# Searching crystals of two elements for a target longitudinal speed of sound

We have 9 crystals of two elements and want one whose longitudinal speed of sound is 5.08 km/s, give or take 0.02 km/s. The longitudinal speed of sound is calculated with MEAM in LAMMPS, one candidate at a time. We already have the volume per atom for all candidates from earlier work, as follows.

```json
[
  {"candidate": "NiPd (C2/m)", "volume per atom (Å³)": 13.079},
  {"candidate": "Co3Pd2 (C2/m)", "volume per atom (Å³)": 12.630},
  {"candidate": "Fe3Ni (Fm-3m)", "volume per atom (Å³)": 11.661},
  {"candidate": "Fe7Ni2 (P-31m)", "volume per atom (Å³)": 11.668},
  {"candidate": "Co7Cu (C2/m)", "volume per atom (Å³)": 11.227},
  {"candidate": "Co2Ni (I4/mmm)", "volume per atom (Å³)": 11.013},
  {"candidate": "Ni3Pd (Pmmm)", "volume per atom (Å³)": 12.050},
  {"candidate": "Co3Cu (Cu3Au type)", "volume per atom (Å³)": 11.384},
  {"candidate": "Ni3Pd (P6_3/mmc)", "volume per atom (Å³)": 12.080}
]
```

We lean on earlier results for crystals of two elements, in which a larger volume per atom mostly goes together with a lower longitudinal speed of sound.

1. Starting with Co3Cu, we get a longitudinal speed of sound of 5.69 km/s.
2. To bring the value down to the target, we chose a crystal with a larger volume per atom, namely Ni3Pd (P6_3/mmc) at 12.080 Å³. The result is 5.47 km/s.
3. The value is too high, so we went for Co3Pd2, which has a larger volume per atom of 12.630 Å³. It gives 6.61 km/s.
4. The rule of thumb did not hold for Co3Pd2, whose result is further from the target. Other factors besides the volume per atom play a part, so we keep going. To bring the value down to the target, we chose a crystal with a larger volume per atom, namely NiPd at 13.079 Å³. The result is 5.07 km/s.

That matches the target of 5.08 km/s, so this crystal is our answer and the search is done.